My question here is simple: what biaxial strain in the (100) plane brings the volume per atom of NbW2MoSi8 (Cmmm) to 14.619 Å³, give or take 0.070 Å³? To find out, I ran PET-OMat-S calculations in UPET 0.3.1. I could only run the calculations at -3, -1.5, 0, +1.5 and +3 %, so the answer has to come from those settings.

At 0 %, the result is 13.912 Å³. So far the value was too low. It is well established that stretching a crystal usually gives it more volume, so the next setting to try was +1.5 %, and it gave 14.263 Å³. The linear estimate from the last two runs is about +3.0 %. The nearest setting I can use is +3 %, which gives 14.613 Å³. This falls within the tolerance, and I stopped there.